This entry records the search for the biaxial strain in the (001) plane at which the mean nearest-neighbour distance of HfTeF2 (P4/mmm) reaches 2.2113 Å, within 0.0030 Å. Each run is a TPSS calculation performed in VASP. Calculations are available only at the following settings: -2, -1, 0, +1 and +2 %.

A first calculation at 0 % returns 2.2430 Å. So far the result is too high. It is known that stretching a crystal usually moves its atoms apart. The search therefore moves to -1 %, which yields 2.2281 Å. From the last two runs, a linear estimate puts the target at about -2.1 %. Of the settings available, -2 % lies closest, and there the result is 2.2131 Å. This lies within the tolerance around the target of 2.2113 Å, and the search ends after three runs.